Cr3Si (Pm-3n): setting the lattice parameter a by changing the share of Cr replaced by Nb

This search looks for the share of Cr replaced by Nb at which the lattice parameter a of Cr3Si (Pm-3n) comes to 4.5825 Å, within 0.0060 Å. Each run uses PET-OMAD-S in UPET 0.3.1. Only the values 0, 4.17, 8.33 and 16.67 % can be sampled in the calculations.

We start at 0 %. The result is 4.4653 Å. Run one used the outermost setting, and the value came out too low. The remaining settings are all on one side. The search moved to 4.17 %. This run gave 4.4955 Å.

A linear estimate from the last two runs puts the target near 16.2 %. The closest setting is 16.67 %. It gives 4.5847 Å. This value is close enough to the target. The search is complete after three runs.